Which of 16 crystals that contain gallium has a band gap of 1.3 eV, within 0.1 eV? The band gap is calculated for one candidate at a time, with PBE in SIESTA 5.4.2. The geometries used here were relaxed with another method, PBEsol. The table below gives the known mean atomic mass of each candidate.

| candidate | structure | mean atomic mass (u) |
|---|---|---|
| Zr2GaAgO6 | P4/mmm | 45.6 |
| ScAl4Ga3N8 | Pm | 29.6 |
| YSc2GaN4 | I-4m2 | 38.1 |
| Zr6AlGaCo | P-6 | 78.1 |
| GaAgSn | I4mm | 98.8 |
| Ga2SiGeO7 | Cm | 32.0 |
| Al3Ga4InSb8 | Pm | 90.5 |
| Y2AlGa2N5 | Cm | 41.4 |
| Al2Ga4As3P3 | Pm | 54.2 |
| Ga2InSbAs2 | P3m1 | 87.6 |
| AlGaO3 | R-3 | 28.9 |
| VGaGeC | P3m1 | 51.3 |
| AlGaInP3 | P3m1 | 50.7 |
| GaIn3P4 | Cmmm | 67.3 |
| Sc4Al3GaN8 | Pm | 27.7 |
| Ga3AlN4 | Pm | 36.5 |

We choose by mean atomic mass. For crystals that contain gallium, a higher mean atomic mass has mostly gone with a smaller band gap.

First candidate: Zr6AlGaCo. Result: 0.0 eV. That is too low. So a crystal with a lower mean atomic mass is next: Al2Ga4As3P3, with 54.2 u. It gives 1.4 eV. This crystal fits. The search stops here.